This search concerned the pressure needed for MgS (rock salt) to reach a shortest interatomic distance of 2.576 Å, within 0.003 Å. The shortest interatomic distance was calculated with PBEsol, using the unnamed code. Runs could be performed only at -2, -1, 0, 0.3, 0.7, 1.5, 3, 5, 7.5 and 10 GPa.

At 0 GPa, the first run gave 2.591 Å. The result up to this point had been too high. As pressure usually brings the atoms closer together, 5 GPa lay on the side that should correct this, and it gave 2.542 Å.

Drawing a straight line through the last two results placed the target near 1.53 GPa. The closest setting available was 1.5 GPa, and it gave 2.575 Å. That value was close enough to 2.576 Å, and no further runs were made. In total the search took three runs.